The volume per atom of WMoTe2S2 (P-6m2) is to reach 20.9 Å³, within 0.1 Å³, by choice of the biaxial strain in the (0001) plane. Runs use PBE+D3(BJ) in VASP. The settings open to calculation are 0, +1.5, +3 and +4.5 %, and no others.

Starting at 0 % gives 20.4 Å³. The value so far is too low. Since stretching a crystal usually gives it more volume, the next run uses +1.5 %, which gives 20.9 Å³. This is within the tolerance. The search is complete after two runs.